### Finding the share of Al replaced by In that gives Al2S3 (R-3c) a target lattice parameter a

We want to find the share of Al replaced by In at which Al2S3 (R-3c) has a lattice parameter a of 6.4972 Å, to within 0.0300 Å, using MACE-MPA-0 in MACE. Only the settings 0, 25, 50, 75 and 100 % are available for runs, so the search is limited to these.

Starting from 25 %, the result is 6.2124 Å. Since the value is too low and one point alone gives no direction, we try 75 % next, which yields 6.5000 Å. This meets the tolerance, and the search is finished. Between the runs, the value of 6.4972 Å would be hit exactly at around 74.5 %.